The task is to find, among 14 films that contain copper, a crystal with a surface energy of 2.1 J/m², within 0.1 J/m². We calculate the surface energy for one candidate after another, with EAM in LAMMPS 22 Jul 2025. Earlier calculations provide the mean nearest-neighbour distance of every candidate, which we collect here.

| candidate | crystal structure | film | mean nearest-neighbour distance (Å) |
|---|---|---|---|
| Al3Cu(010) | R-3m | 8.4 Å | 2.5853 |
| CoNi2Cu(110) | P4mm | 5.3 Å | 2.4848 |
| Co2Ni3Cu2(11-20) | R3m | 3.7 Å | 2.4598 |
| Cu2Ag(10-10) | P-3m1 | 9.3 Å | 2.5417 |
| Al2CuAg2(001) | C2/m | 13.9 Å | 2.7601 |
| TiAl2Cu(100) | Imm2 | 6.8 Å | 2.7062 |
| Ni2Cu3(001) | Immm | 12.7 Å | 2.5044 |
| Co2Ni2Cu(001) | Immm | 6.2 Å | 2.4781 |
| AlCu3Pt4(100) | I4/mmm | 5.9 Å | 2.5832 |
| Cu3Au(111) | Cu3Au type | 10.7 Å | 2.5884 |
| Al7Cu(110) | Pmmm | 11.4 Å | 2.7594 |
| Cu3Pt2(10-11) | R-3m | 9.2 Å | 2.5343 |
| NiCu4(001) | C2/m | 10.9 Å | 2.5070 |
| Al4CuPt(100) | I422 | 12.2 Å | 2.5969 |

Among films that contain copper, a larger mean nearest-neighbour distance has mostly gone together with a lower surface energy in earlier results. This helps us decide which candidate to try next.

The calculation for NiCu4(001) comes first and gives 2.3 J/m². We are above the target, and a crystal with a larger mean nearest-neighbour distance comes next: Cu2Ag(10-10), at 2.5417 Å. Its result is 1.1 J/m². We are below the target, and a crystal with a smaller mean nearest-neighbour distance comes next: Cu3Pt2(10-11), at 2.5343 Å. Its result is 2.2 J/m². Since this falls within the tolerance, this crystal is the answer, found after three runs.